A target effective hole mass among crystals that contain indium

Let's search 11 crystals that contain indium for one whose effective hole mass comes to 2.736 mₑ, within 0.080 mₑ, calculating one candidate at a time with PBE in SIESTA 5.4.2. Just so it's clear where the structures come from, they had been relaxed with PBEsol beforehand, not with the method used for these values.

Here is the minimum direct gap for every candidate, taken from earlier calculations:

| candidate | minimum direct gap (eV) |
|---|---|
| Sc5InN6 (C2/m) | 1.2 |
| In3SbO6 (R3) | 1.7 |
| AlGaIn2S6 (P-6m2) | 0.4 |
| Sc4InN5 (R-3m) | 1.4 |
| GaIn2BN4 (P3m1) | 0.5 |
| In3BiO6 (R3) | 2.3 |
| ScAl2InO6 (R3) | 3.6 |
| Al4GaIn3O12 (R3) | 2.8 |
| InAg6AuS4 (R-3) | 0.8 |
| Y3Sc2InN6 (Pm) | 0.5 |
| In3AsO6 (R3) | 2.2 |

Here is what guides the choice: among crystals that contain indium, a larger minimum direct gap mostly goes with a larger effective hole mass, going by earlier results.

First up is InAg6AuS4, at 1.506 mₑ. Below the target. Next is In3AsO6, whose minimum direct gap is larger at 2.2 eV, giving 2.375 mₑ. A linear estimate from the last two results suggests a minimum direct gap of roughly 2.8 eV. The nearest remaining candidate is Al4GaIn3O12, with 2.8 eV, and it gives 2.784 mₑ. So the search is over, since this crystal is the one being looked for.